Calculations with PBE in Quantum ESPRESSO 7.5 are used to find the biaxial strain in its plane at which the ionisation energy of CrMoGe2Te6 (single layer) matches 4.935 eV, with a tolerance of 0.009 eV. Runs were possible at -1, 0, +1 and +2 % only, and the discussion below is confined to these settings.

The first calculation, at 0 %, gives 5.048 eV.

As the value exceeds the target and the direction of change is not yet known, a second run is carried out at +1 %. It gives 5.093 eV.

The previous step took the value further from the target. Reversing direction, a run at -1 % yields 4.931 eV.

This lies within the tolerance, and the search therefore ends after three runs.